The volume per atom of Sn (I4_1/amd) should reach 27.16 Å³, within 0.04 Å³. The biaxial strain in the (001) plane needed for this is found by PBEsol calculations in VASP. Only the settings 0, +0.8, +1.6 and +2.4 % are accessible to the calculations.

We start at 0 % and obtain 26.88 Å³. As the value is too low and stretching a crystal usually gives it more volume, the next run uses +1.6 %. The result is 27.29 Å³. The last two runs, joined by a straight line, point to about +1.09 %. The nearest setting, +0.8 %, gives 27.07 Å³. No available setting reaches the target of 27.16 Å³ within tolerance. The results for the neighbouring settings +0.8 % and +1.6 % bracket it, but neither is close enough. The closest is +0.8 %, with 27.07 Å³, and a straight line between the two results reaches the target at about +1.13 %.